## Pressure and the lattice parameter b of Ge9Sn (Imm2)

The task is to find the pressure at which the lattice parameter b of Ge9Sn (Imm2) reaches 20.02 Å, within 0.03 Å. PBEsol calculations in GPAW provide the answer. The available runs cover 0, 2, 4 and 6 GPa and no settings in between.

The first run, at 0 GPa, gives 20.41 Å. The current result is too high, and pressure usually shortens the lattice parameters. The search therefore tries 4 GPa next and obtains 20.04 Å. This lies within the tolerance around the target of 20.02 Å, so the search stops after two runs.